### Selecting by mean nearest-neighbour distance among crystals that contain manganese

In this section I look among 12 crystals that contain manganese for one whose mean nearest-neighbour distance is 2.77 Å, to within 0.03 Å. Each candidate was calculated in turn with PET-OMat-S, using UPET 0.3.1.

For each candidate the mean atomic mass is already known. It is listed in the following table.

| candidate | structure | mean atomic mass (u) |
|---|---|---|
| TiNbMn2O6 | R3 | 35 |
| MnCrCd2Pt2 | Cm | 120 |
| La2MnAlO6 | P4/mmm | 46 |
| MnCoNiPd | Pmmm | 70 |
| PrMnSO2 | P4/mmm | 52 |
| MnWSb2 | P-3m1 | 121 |
| TaMnAl10 | P312 | 42 |
| Na3MnPCO7 | P2_1/m | 21 |
| MnAlNiRh | Pmmm | 61 |
| Ca2Mn2N | P4/mmm | 41 |
| VMn3Fe4Co4Si4 | P-43m | 49 |
| MnFeCoNi6Pd3 | Pm | 70 |

Earlier results for crystals that contain manganese show that those with a higher mean atomic mass mostly have a larger mean nearest-neighbour distance. I use this to guide the choice of the next candidate.

For TaMnAl10, the first candidate, I obtain 2.72 Å.

Too low. The next choice is therefore La2MnAlO6, with a higher mean atomic mass of 46 u. Its result is 2.07 Å.

Contrary to expectation, La2MnAlO6 moves the result away from the target. The mean atomic mass is thus only a partial guide, but I keep to the search. As the value is too low, I went on to MnCrCd2Pt2, whose mean atomic mass of 120 u is higher. The calculation gives 2.72 Å.

Since the value falls short of the target, the next candidate should have a higher mean atomic mass. I chose MnWSb2 (121 u) and obtained 2.77 Å.

This is the crystal I was looking for, so the search ends here, after four runs.